BaTiO3 (P4mm): setting the band gap by biaxial strain in the (001) plane

The aim is to find the biaxial strain in the (001) plane at which the band gap of BaTiO3 (P4mm) reaches 1.848 eV, to within 0.004 eV. Calculations with PBE in Quantum ESPRESSO 7.5 are used for this. Only the following settings can be calculated: -3.6, -2.4, -1.2 and 0 %.

The search starts at 0 %, which gives 1.821 eV. Because the opening run sat at an extreme of the range and fell short, the search can move in one direction only. -1.2 % is next and yields 1.851 eV. The result is close enough to the target, and no further runs are needed.